The strain along [0001] under uniaxial stress at which Y2InN3 (P-3m1) reaches the wanted transverse strain

I looked for the strain along [0001] under uniaxial stress at which Y2InN3 (P-3m1) has a transverse strain of 0.19 %, within 0.04 %. The runs used PET-OMAD-S in UPET. We can only run it at -2, -1, +1 and +2 %.

First I tried -2 %. The result was 0.44 %. We are too high at this point. It is known that a crystal that is stretched in one direction usually shrinks across it. That points to +1 %, which gives -0.20 %.

A straight line through the two latest results hits the target near -0.8 %. The nearest setting is -1 %, and there the result was 0.22 %. This lies within the tolerance of the target. The search took three runs.